Calculations with r2SCAN in VASP 6.6.1 were used to find the biaxial strain in the (10-10) plane at which MnCO3 (R-3c) attains a minimum direct gap of 3.346 eV, within 0.007 eV. Only the values -1.5, -1, -0.5 and 0 % can be sampled in the calculations.

The search was begun at 0 %, where 3.445 eV was obtained. Since the first run, at the outermost setting, gave too high a value, only one direction was left open. Accordingly, −0.5 % was examined next, and 3.395 eV was obtained. A linear estimate from the last two runs places the target near −0.99 %. The run was made at −1 %, the closest setting available, and gave 3.346 eV. The value agrees with the target of 3.346 eV within the tolerance, and the search was therefore stopped after three runs.

In the following table, each run is listed in the order of its execution.

| strain (%) | minimum direct gap (eV) |
|---|---|
| 0 | 3.445 |
| −0.5 | 3.395 |
| −1 | 3.346 |